We have 14 crystals of space group P-6m2 and want the one whose electronic permittivity is 3.212, give or take 0.200. Using PBEsol in VASP, we compute the electronic permittivity candidate by candidate. The table lists the band gap of each candidate, as known from earlier calculations.

<table>
<tr><th>candidate</th><th>band gap (eV)</th></tr>
<tr><td>Rb2Mg2I3Br3</td><td>3.25</td></tr>
<tr><td>LuY2ScO6</td><td>3.03</td></tr>
<tr><td>Y2AlGaO6</td><td>2.94</td></tr>
<tr><td>LaScO3</td><td>1.47</td></tr>
<tr><td>CsCdCO3F</td><td>1.40</td></tr>
<tr><td>KSrGeO3F</td><td>2.73</td></tr>
<tr><td>Sc3AlN4</td><td>0.89</td></tr>
<tr><td>Na3BrCl2</td><td>3.85</td></tr>
<tr><td>ZrSiO4</td><td>4.98</td></tr>
<tr><td>Sc5AlN6</td><td>0.68</td></tr>
<tr><td>Tl3IBr2</td><td>1.61</td></tr>
<tr><td>KSrSiO3F</td><td>2.92</td></tr>
<tr><td>Y2ScAlO6</td><td>3.10</td></tr>
<tr><td>KSrCO3F</td><td>4.16</td></tr>
</table>

Earlier results give a guide for crystals of space group P-6m2: when the band gap is larger, the electronic permittivity is mostly lower.

Our first calculation, for LuY2ScO6, gives 4.232. The value is too high. Going to a larger band gap, the next candidate is Na3BrCl2 at 3.85 eV, giving 2.694. A straight line through the last two results puts the target at a band gap of about 3.57 eV. Of those left, Rb2Mg2I3Br3 comes nearest (3.25 eV), and it gives 3.361. This crystal meets the target, and we stop after three runs.